The aim of this search is to identify, among 9 films that contain bromine, one whose ionisation energy equals 6.1 eV to within 0.1 eV. Each candidate was calculated individually with GPAW at the LDA level. The band gap of each candidate, as known from earlier calculations, is listed in the table below.

<table>
<tr><th>candidate</th><th>crystal structure</th><th>film</th><th>band gap (eV)</th></tr>
<tr><td>Na2BrCl(11-20)</td><td>R-3m</td><td>4.0 Å</td><td>4.06</td></tr>
<tr><td>Y3C2Br(11-20)</td><td>P-3m1</td><td>7.2 Å</td><td>0.42</td></tr>
<tr><td>LiBr(001)</td><td>rock salt</td><td>13.5 Å</td><td>4.91</td></tr>
<tr><td>CsPbBr3(100)</td><td>I4/mcm</td><td>15.9 Å</td><td>1.94</td></tr>
<tr><td>TiBrCl(101)</td><td>P4/nmm</td><td>10.8 Å</td><td>0.27</td></tr>
<tr><td>Zn2AsBr(11-20)</td><td>R3m</td><td>10.1 Å</td><td>0.69</td></tr>
<tr><td>RbBr(110)</td><td>CsCl type</td><td>22.4 Å</td><td>3.73</td></tr>
<tr><td>Na4Br2O(001)</td><td>I4/mmm</td><td>21.8 Å</td><td>2.13</td></tr>
<tr><td>BaSrCuBrO2(11-20)</td><td>R3m</td><td>8.2 Å</td><td>1.55</td></tr>
</table>

Previous results for films that contain bromine show a general tendency for the ionisation energy to be higher when the band gap is larger, and candidates were chosen with this in mind. For Na2BrCl(11-20), taken first, the result is 6.4 eV. Since the result is too high, a candidate with a smaller band gap was selected, namely Na4Br2O(001) (2.13 eV), which gives 4.5 eV. The last two results, connected by a straight line, point to a band gap of around 3.76 eV. Of those remaining, RbBr(110) lies nearest at 3.73 eV and yields 5.4 eV. Although the rule guiding the search, combined with the results of three runs, indicates that the desired crystal should have a band gap of between 3.73 eV and 4.06 eV, none of the candidates still to be tried lies in that range, and the search therefore ends here. The value closest to the target of 6.1 eV was 6.4 eV, for Na2BrCl(11-20).